Finding the biaxial strain in the (0001) plane at which MgSiO3 (R-3) reaches a chosen maximum zone-centre phonon frequency without LO shift

The aim here is to find the biaxial strain in the (0001) plane at which the maximum zone-centre phonon frequency without LO shift of MgSiO3 (R-3) reaches 764 cm⁻¹, within 3 cm⁻¹. This is done with calculations using r2SCAN in the unnamed code. Calculations can only be carried out at the following settings: -1.5, 0, +1.5 and +3 %.

Starting at 0 %, the calculated value is 797 cm⁻¹. This is higher than the target. To see which direction helps, a second run is made at +1.5 %, with a result of 780 cm⁻¹.

Drawing a straight line through the last two results puts the target at about +2.9 %. The closest available setting is +3 %, and there the value is 764 cm⁻¹. The target of 764 cm⁻¹ is reached at +3 %, where the value is 764 cm⁻¹. This needed three runs.

To make the steps easier to follow, every run described above is listed in the table below in the order it was made.

```
strain (%)  max. phonon at Γ, no LO shift (cm⁻¹)
0                                            797
1.5                                          780
3                                            764
```